Which of 12 crystals that contain cadmium has a mean nearest-neighbour distance of 2.5484 Å, within 0.0400 Å? Candidates are calculated one at a time with PET-MAD-S 1.6 in UPET. Each candidate is listed with its known mean atomic mass:

| candidate | structure | mean atomic mass (u) |
|---|---|---|
| CdCu2SnO4 | C2/m | 52.78 |
| MgCdC2S6 | R-3 | 35.31 |
| Cd4PbS5 | I4/mmm | 81.71 |
| Cd3Te2Se | I-4m2 | 111.90 |
| CdPb4Se5 | I-4m2 | 133.61 |
| Cd2Bi2O7 | C2/m | 68.62 |
| CdSb4 | P2_1/c | 119.89 |
| ZnCdAsI | R3m | 94.90 |
| CaZnCdSb2 | P3m1 | 92.28 |
| CdSiP2 | P3m1 | 50.61 |
| Cd4GeSn3As8 | C2 | 92.36 |
| In2CdS4 | Ama2 | 67.18 |

For crystals that contain cadmium, the mean nearest-neighbour distance is mostly larger where the mean atomic mass is higher, according to earlier results. The next candidate is chosen on this basis.

1. Starting with CdPb4Se5, the result is 2.8696 Å.
2. To lower the result, Cd3Te2Se is tried, with a lower mean atomic mass of 111.90 u. It gives 2.7595 Å.
3. The linear estimate from the last two results is a mean atomic mass of about 70.27 u. The closest candidate left is Cd2Bi2O7, at 68.62 u, which gives 2.0527 Å.
4. The last two results give a linear estimate of about 98.97 u for the mean atomic mass, so ZnCdAsI, at 94.90 u, is next. It gives 2.5291 Å.

With this crystal the target 2.5484 Å is met, and the search ends after four runs.